**Effective electron mass across crystals that contain oxygen: locating a wanted value**

We look for a crystal among 12 crystals that contain oxygen with an effective electron mass of 0.751 mₑ, to within 0.040 mₑ. Each candidate is calculated separately, using r2SCAN+rVV10 in the unnamed code. Earlier calculations give the band gap of each candidate, listed in the table below.

| candidate | structure | band gap (eV) |
|---|---|---|
| ZnSn3O4 | Amm2 | 0.9 |
| Mg2ZnSn5O8 | Pmm2 | 1.2 |
| MgZn2Sn5O8 | Pmm2 | 1.3 |
| BaCaTi2O6 | Pmm2 | 2.5 |
| La2ScInO6 | C2/m | 4.7 |
| SrZrAl2O6 | R32 | 4.0 |
| CaZrAl2O6 | R32 | 4.2 |
| La2ScAlO6 | C2/m | 4.4 |
| SnO2 | rutile | 1.8 |
| BaTi2PbO6 | Pmm2 | 2.2 |
| Ba2CaTi4PbO12 | Fmm2 | 2.6 |
| ZrAl2PbO6 | R32 | 2.4 |

Earlier results for crystals that contain oxygen show that those with a larger band gap mostly have a larger effective electron mass. This guides which candidate to try next.

The search begins with Mg2ZnSn5O8, whose effective electron mass is 0.554 mₑ. Since the value is too low, we pick SnO2, whose band gap is larger at 1.8 eV. The calculation gives 0.217 mₑ. With SnO2, the value moved away from the target instead of toward it. The band gap alone does not decide the outcome, and we continue. Since the value is too low, we pick SrZrAl2O6, whose band gap is larger at 4.0 eV. The calculation gives 1.400 mₑ. From a straight line through the last two points, the target should lie near a band gap of 2.8 eV. Among the remaining candidates, Ba2CaTi4PbO12 (2.6 eV) is closest, and it yields 0.771 mₑ. Since this matches 0.751 mₑ within the tolerance, the search ends with this crystal.